## Dependence of the volume per atom of GaAlP2 (P3m1) on pressure

For GaAlP2 (P3m1), we seek the pressure at which the volume per atom comes to 18.92 Å³ within 0.20 Å³, using r2SCAN calculations in GPAW. Calculations are available only at 0, 5, 10 and 20 GPa, so the answer must be chosen from these settings.

The search begins at 0 GPa with a value of 20.59 Å³.
It is known that pressure lowers the volume per atom. The present value is too high, so the search moves to 10 GPa and obtains 18.79 Å³.
This agrees with the target of 18.92 Å³ within the tolerance, so the search ends after two runs.